Which of 15 films that contain tin reaches an electron affinity of 3.62 eV within 0.09 eV? I address this with r2SCAN calculations in VASP 6.6.1, one candidate after another. I start from the mean nearest-neighbour distance values of the candidates, known from earlier calculations and collected in the following table.

```
candidate         crystal structure    film  mean nearest-neighbour distance (Å)
Cs2SnBr6(111)                 Fm-3m  18.7 Å                                2.898
Ge2SnN4(010)                 P2_1/m   6.4 Å                                1.820
KSn2AsBr2(11-20)              P-6m2   8.3 Å                                2.929
TiSnS4(110)                    Imma   5.0 Å                                2.349
Zn2SnO4(010)                   Pbam  14.6 Å                                1.943
SnPbTe2(110)                 P4/mmm  12.7 Å                                2.996
Sn4PbSe5(110)                I4/mmm  12.0 Å                                2.772
PbSnS2(010)                    Amm2   6.2 Å                                2.543
CdSnPbTe3(11-20)               P3m1   4.4 Å                                2.909
GeSn2N4(010)                 P2_1/m   5.0 Å                                1.895
Sn3Te2Se(11-20)               P-3m1   4.4 Å                                2.850
SnS2(001)                     Fd-3m  10.4 Å                                2.525
SnO2(001)                  P4_2/mnm   8.0 Å                                2.004
CdSnP2(110)                   I-42d   6.3 Å                                2.491
SnPbTeS(100)                   Pmmn   8.7 Å                                2.738
```

In earlier results for films that contain tin, candidates with a larger mean nearest-neighbour distance mostly showed a smaller electron affinity. I choose the next candidate accordingly. The first candidate is SnO2(001), for which I obtain 5.63 eV. The result exceeds the target. I therefore choose SnPbTe2(110), whose mean nearest-neighbour distance is larger at 2.996 Å, and obtain 3.48 eV. From a linear estimate based on the last two results, I expect the target near a mean nearest-neighbour distance of 2.931 Å. The nearest remaining candidate is KSn2AsBr2(11-20), at 2.929 Å, which yields 3.45 eV. KSn2AsBr2(11-20) does not follow the rule of thumb, indicating that factors other than the mean nearest-neighbour distance also count. Since the value is too low, the next candidate should have a smaller mean nearest-neighbour distance. I take Sn3Te2Se(11-20) (2.850 Å), which yields 3.66 eV. This crystal matches the target of 3.62 eV within the tolerance, so it is the one I was looking for. The search took four runs.